We searched 11 crystals of space group P2/m for one with a lattice parameter b of 3.678 Å, within 0.050 Å. Each candidate was calculated in turn with optB88-vdW in VASP 6.6.1. The known mean atomic mass of every candidate is listed below.

\begin{tabular}{lr}
\hline
candidate & mean atomic mass (u) \\
\hline
GeSnSe2S2 & 68.90 \\
Si3Ge & 39.22 \\
LuYF6 & 47.23 \\
LaLuF6 & 53.48 \\
NiPtMo2 & 111.42 \\
SrZn2N2 & 49.28 \\
NiPtRu2 & 113.98 \\
GeSnSe4 & 84.54 \\
AlNiCu2 & 53.19 \\
Fe2NiPt & 91.37 \\
GeSnS4 & 53.26 \\
\hline
\end{tabular}

We guided the choice by a trend seen in earlier results for crystals of space group P2/m. Those with a higher mean atomic mass mostly show a smaller lattice parameter b. For NiPtMo2, the first candidate, the lattice parameter b is 2.841 Å. To raise the result, we chose GeSnSe2S2, whose mean atomic mass is lower (68.90 u). This gives 3.687 Å. Its value matches 3.678 Å within the tolerance, so this crystal is the one we looked for.